### Net spin moment per atom of crystals that contain iron: search for a set value

Target: a net spin moment per atom of 1.3 μB within 0.1 μB. Candidates: 12 crystals that contain iron. Calculations: PBEsol, FLEUR, one at a time.

Density of states near the Fermi level of the candidates, from earlier calculations:

```
candidate	DOS within 0.2 eV of the Fermi level (states/eV per atom)
MgFeO2 (R-3m)	0.411
FeCo4 (C2/m)	0.994
Ti4FeCoIr2 (R-3m)	0.648
ZnFeO2 (P-6m2)	0.719
AlGaFe4B4 (Cmmm)	0.499
FePd3 (Cu3Au type)	0.849
Fe3B (Cmcm)	0.930
FeCoPt2 (R-3m)	0.936
AlFe7 (I4/mmm)	1.084
Fe2CoNiB4 (Pm)	0.522
FeCo3 (Pmmm)	0.999
FeCo4Ni (P3m1)	0.919
```

Among crystals that contain iron, a higher density of states near the Fermi level has mostly gone with a larger net spin moment per atom in earlier results. The choice of candidate follows this trend.

First candidate: FePd3, with a net spin moment per atom of 1.1 μB.

Below the target, so the choice moves to a higher density of states near the Fermi level. Fe3B (0.930 states/eV per atom) gives 1.3 μB.

This meets the target of 1.3 μB, so the search ends with this crystal.